# Finding a crystal with a given formation energy among crystals that contain potassium

The question is which of 9 crystals that contain potassium has a formation energy of -0.6807 eV/atom within 0.0800 eV/atom. To answer it, we calculate the formation energy with MACE-MPA-0 in MACE, taking the candidates one by one.

The table below gives the volume per atom of every candidate, taken from earlier calculations.

```
candidate    structure  volume per atom (Å³)
KPb2IO6          Fm-3m                 16.03
KHf2RuO6          C2/m                 14.99
KLaZrTiO6         P2/m                 13.30
K3Ca2Cl7        I4/mmm                 32.41
RbK3SeS4           R3m                 32.99
K2TaNbO6          P4mm                 13.38
KMgHBr2           Pmmm                 23.91
KNaLi6Pb2O8         P1                 12.58
K2Ta2P3Cl3        Amm2                 23.13
```

Among crystals that contain potassium, a larger volume per atom has mostly gone together with a higher formation energy in earlier results. We use this trend to decide which candidate to try next.

The search opens with K2TaNbO6, whose calculated formation energy is -2.7070 eV/atom. As the last result is too low, we pick K3Ca2Cl7, whose volume per atom of 32.41 Å³ is larger, and find -2.2788 eV/atom. Since the value is too low, the search turns to a larger volume per atom, choosing RbK3SeS4 (32.99 Å³). It gives -0.6734 eV/atom. With this result inside the tolerance, we have found the crystal we were looking for.